## Which biaxial strain in the (0001) plane puts the density of GaIn3TeSe3 (P3m1) where we want it

To find the biaxial strain in the (0001) plane that brings the density of GaIn3TeSe3 (P3m1) to 5.50 g/cm³ (within 0.02 g/cm³), I ran a series of PBE+D3(BJ) calculations with CP2K. For this one, runs can be done at -2.4, -1.2, 0, +1.2 and +2.4 % and nowhere in between.

I started at +2.4 %, which gives 5.24 g/cm³.

At this point the result is too low. The physics helps here: stretching a crystal usually lowers its density. So +1.2 % is the sensible next step, and it returns 5.32 g/cm³.

A linear estimate from the last two runs says about -1.5 %. So the next run is at -1.2 %, the nearest available, giving 5.49 g/cm³.

That is within the tolerance, so the search stops here.

The table below lists every run from above in the order it was carried out.

<table>
<tr><th>strain (%)</th><th>density (g/cm³)</th></tr>
<tr><td>2.4</td><td>5.24</td></tr>
<tr><td>1.2</td><td>5.32</td></tr>
<tr><td>-1.2</td><td>5.49</td></tr>
</table>